The task is to find the strain along [0001] under uniaxial stress at which MgSiSbN (P3m1) has a uniaxial stress of 0.93 GPa, to within 0.20 GPa. Each run uses RPBE in VASP. Runs can only be done at -2, -1, +1 and +2 %. Nothing in between is available.

The first run, at +2 %, gives 1.54 GPa. The value so far is too high. Since more stretching needs more tensile stress, the next run moves to -1 %, which gives -0.97 GPa. A straight line through the last two runs reaches the target at about +1.3 %. The nearest available setting is +1 %, which gives 0.83 GPa. This meets the tolerance, which ends the search after three runs.